At which pressure does Ba2SrO3 (Cmcm) have a density of 5.997 g/cm³, to within 0.020 g/cm³? We address this with r2SCAN calculations in the unnamed code. Calculations could be carried out at 0, 1.5, 3, 4.5 and 6 GPa and at no other settings.

Run one is at 0 GPa, with a result of 5.877 g/cm³.

The value obtained so far is too low. Since pressure raises the density, the search moves to 1.5 GPa. This run gives 5.987 g/cm³. The result is within the tolerance. No further runs are needed.